**Search among crystals that contain germanium for a given mean nearest-neighbour distance**

Which of 15 crystals that contain germanium has a mean nearest-neighbour distance of 1.922 Å, within 0.040 Å? The mean nearest-neighbour distance is calculated with PBEsol in Quantum ESPRESSO, one candidate at a time.

For each candidate, the mean atomic mass is already available:

```
candidate   structure  mean atomic mass (u)
Si7GeSn2          R3m                  50.7
Ge4SnSe5          R3m                  80.4
LiCd2Ge         F-43m                  76.1
ZnCu2GeS4        Ama2                  49.2
Mg4SiGeO8        P3m1                  23.3
ZrHfGe2O8          P2                  45.2
GeSn4C3          P3m1                  72.9
CoNi3SiGe3         Pm                  60.1
SiGe3C4         P-43m                  36.8
CsKGeF6          P3m1                  39.8
SiGe5Sn2          I-4                  78.6
TiCo6Si5Ge      P-6m2                  47.3
Ge4SnTe5          R3m                 104.7
HgGeSe2        Pmn2_1                 107.8
GeSnPbC           R3m                 102.6
```

For crystals that contain germanium, earlier results link a higher mean atomic mass to a larger mean nearest-neighbour distance in most cases. The choice of the next candidate follows this trend. The calculation for GeSnPbC comes first and yields 2.353 Å. The result is too high. A crystal with a lower mean atomic mass follows, CoNi3SiGe3 at 60.1 u, and gives 2.299 Å. Too high, so the search moves to a lower mean atomic mass. The choice is Mg4SiGeO8, with 23.3 u, which gives 1.809 Å. The last two results, joined by a straight line, call for a mean atomic mass near 31.8 u. Among those left, SiGe3C4 (36.8 u) is closest. It gives 1.927 Å. This is the crystal that was looked for, and the search stops here.